We looked for the strain along [110] under uniaxial stress that brings the uniaxial stress of Si5GeN8 (I-4) to -2.86 GPa, with a tolerance of 0.60 GPa, using LDA in VASP. The calculations could be done at -1.5, -0.75, +0.75 and +1.5 % only.

The first run, at +1.5 %, gives 5.66 GPa.

Since more stretching needs more tensile stress and our value was too high, it made sense to try +0.75 % next. That run gave 2.80 GPa.

A straight line through the last two runs reaches the target at about -0.73 %. The nearest setting we can use is -0.75 %, and it gives -2.78 GPa.

This is close enough to -2.86 GPa, and we are done after three runs.

Below is a table of all the runs mentioned above, kept in the order in which they were run.

| strain (%) | uniaxial stress (GPa) |
|---|---|
| 1.5 | 5.66 |
| 0.75 | 2.80 |
| -0.75 | -2.78 |